### Control of mean nearest-neighbour distance in Rb2InAgCl6 (Fm-3m) by biaxial strain in the (001) plane

Problem: determine the biaxial strain in the (001) plane that gives Rb2InAgCl6 (Fm-3m) a mean nearest-neighbour distance of 2.768 Å ± 0.002 Å. Method: r2SCAN, as run in VASP 6.6.1. Calculations are available only at the following settings: -1.5, -1, -0.5 and 0 %.

We begin at 0 %, which yields 2.771 Å. Result so far: too high. Physical basis for the next step: stretching a crystal usually moves its atoms apart. Next setting: -0.5 %, giving 2.763 Å. Neither -0.5 % nor 0 % gives a result within the tolerance, although these neighbouring settings bracket the target of 2.768 Å. Of the two, 0 % is closer, with 2.771 Å. Interpolating linearly between them gives about -0.19 % for the target.